Tuning the formation energy of In6SbAs4P (Cm) through the share of In replaced by Al

Using SevenNet-0 in SevenNet, we search for the share of In replaced by Al that gives In6SbAs4P (Cm) a formation energy of -0.36 eV/atom, within 0.02 eV/atom. At settings other than 0, 33.3, 50, 83.3 and 100 %, no runs could be done.

At 0 %, the first calculation gives -0.20 eV/atom. With the first run at the limit of the range and its value too high, only the settings on the far side were left to try. 33.3 % came next and gave -0.29 eV/atom. A straight line through the last two runs reaches the target at about 59 %. The nearest available setting is 50 %, which gives -0.33 eV/atom. The last step was in the right direction but too short. Continuing to 83.3 % gives -0.41 eV/atom. The neighbouring settings 50 % and 83.3 % gave results on either side of -0.36 eV/atom, but neither came within the tolerance. The closer of the two was 50 %, with -0.33 eV/atom. A straight line between the two results reaches -0.36 eV/atom at about 62 %.